**Choosing the strain along [001] under uniaxial stress that gives SrTiO3 (cubic perovskite) a wanted maximum zone-centre phonon frequency without LO shift**

Here the task is to find which strain along [001] under uniaxial stress gives SrTiO3 (cubic perovskite) a maximum zone-centre phonon frequency without LO shift of 524.86 cm⁻¹, within 0.80 cm⁻¹, and PBE calculations in VASP 6.6.1 do the work. Now, runs can be done at -1, 0, +1 and +2 %, but not at any other setting.

The first run is at 0 %, and it comes out at 508.70 cm⁻¹. That's below the target. Since one run can't tell us the direction, we add a run at +2 %, which gives 508.30 cm⁻¹. That went the wrong way, so we switch to the other side, at −1 %, and get 524.70 cm⁻¹. That is close enough, and with three runs made the search is finished.